Screening of crystals of space group C2 by minimum direct gap

The task is to find which of 12 crystals of space group C2 has a minimum direct gap of 1.2 eV, within 0.2 eV. The minimum direct gap is calculated for one candidate at a time with LAK in VASP. The crystal structures were relaxed beforehand with PBE. For all candidates, the mean atomic mass is available in advance. The values are as follows.

```
candidate	mean atomic mass (u)
Ag6TeSI2	106
Si3Ge3N8	30
InB3O6	24
LuYTa2O8	63
Sn3Pb2C5	83
Ge3Pb2C5	69
Zr3Hf3Ti2O16	48
LuInSi2O7	42
SnSiO4	35
Si3Pb2C5	56
Lu2TaNbO8	63
ScB3O6	17
```

Earlier results for crystals of space group C2 show that those with a higher mean atomic mass mostly have a smaller minimum direct gap. This trend guides the choice of candidates here. For Si3Pb2C5, the first candidate, the calculation gave 2.5 eV. Too high. Following the rule of thumb, Ge3Pb2C5 was chosen next for its higher mean atomic mass of 69 u, and it gave 1.4 eV. The result matches the target of 1.2 eV, so this is the crystal that was looked for. The search took two runs.